The volume per atom of W (bcc) as a function of pressure

Calculations with SevenNet-l3i5 in SevenNet are used to answer one question: at which pressure does W (bcc) reach a volume per atom of 15.86 Å³, within 0.02 Å³? Not every setting can be computed. The runs are limited to 0, 2.5, 5 and 7.5 GPa.

We start at 0 GPa. The result is 16.22 Å³. Here the result is too high. Since pressure lowers the volume per atom, we can tell where to look rather than guess. The next run uses 2.5 GPa, and it yields 16.09 Å³.

A straight line through the last two runs reaches the target at about 6.9 GPa. The nearest available setting is 7.5 GPa, which gives 15.86 Å³. That is close enough to 15.86 Å³, and we can stop here.